Finding the pressure that gives MgTa2O6 (P4_2/mnm) a chosen band gap

We want the band gap of MgTa2O6 (P4_2/mnm) to come to 3.096 eV, give or take 0.010 eV, by changing the pressure. Each run is a calculation with revPBE in SIESTA. The structures were not relaxed with the same method: that step was done earlier with PBEsol. Only the following settings are available for runs: 0, 4, 8, 12 and 16 GPa.

We begin at 0 GPa and obtain 2.894 eV. An initial calculation at the limit of the range gave a value below the target. Only settings in one direction are therefore left, and 8 GPa follows with 3.005 eV.

A straight line through the last two runs reaches the target at about 14.6 GPa. The nearest available setting is 16 GPa, which gives 3.091 eV. The value falls within the tolerance, so no further runs are needed. In all, the search took three runs.